## Identifying, among crystals that contain selenium, a crystal with a given minimum direct gap

Which of 9 crystals that contain selenium comes to a minimum direct gap of 1.733 eV, within 0.100 eV, was determined through successive PBE0 calculations in VASP, one candidate per run. All calculations start from geometries that had been relaxed with PBE.

For all candidates, the mean atomic mass is known beforehand, as shown below.

| candidate | mean atomic mass (u) |
|---|---|
| Zn6Se5S (Cm) | 68 |
| Cd6Se5S (Cm) | 92 |
| Hg5Te3Se2 (I-4m2) | 154 |
| Hg4TeSe2S (P3m1) | 140 |
| Hg6Se5S (Cm) | 136 |
| Zn4TeSe3 (P-43m) | 78 |
| Mg2Zn3SeS4 (R3m) | 45 |
| MgCd2Se2S (I-4m2) | 73 |
| Cd7Te4Se2S (Cm) | 106 |

Among crystals that contain selenium, a higher mean atomic mass has in earlier results mostly gone with a smaller minimum direct gap, which served as a guide in choosing the next candidate. The initial candidate, Cd6Se5S, has a calculated minimum direct gap of 2.187 eV. Too high a value calls for a higher mean atomic mass, so Cd7Te4Se2S, with 106 u, follows and gives 1.790 eV. This crystal is therefore the one that was sought, and the search ended there.